The question addressed here is what strain along [11-20] under uniaxial stress gives NbN (WC type) a transverse strain of 0.305 %, allowing a deviation of 0.090 %. It is answered by calculations with CHGNet 0.3.0 in the chgnet package. The available settings are limited to -2, -1, +1 and +2 %.

Starting at +2 %, the calculation returns −0.960 %. The result up to this point is too low. Given that a crystal that is stretched in one direction usually shrinks across it, the setting −1 % is taken next, and it gives 0.366 %. This agrees with the target of 0.305 % within the tolerance, and the search ends after two runs. By interpolation between the calculated points, the value 0.305 % corresponds to approximately −0.86 %.